The question is which pressure gives Al2O3 (R-3c) a band gap of 6.264 eV, to within 0.020 eV, and it is answered by LDA calculations in FLEUR. The calculations use crystal structures that had already been relaxed with another method, PBEsol. Here the available settings are 0, 2, 4 and 8 GPa, and results exist for no others.

The search opens with a run at 0 GPa, which gives 6.066 eV. We started at one end of the available settings, and the value there is too low. Only the settings on the opposite side can help, so the next run uses 4 GPa and yields 6.258 eV. Since this lies within the tolerance of the target value, we stop here, having made two runs in total.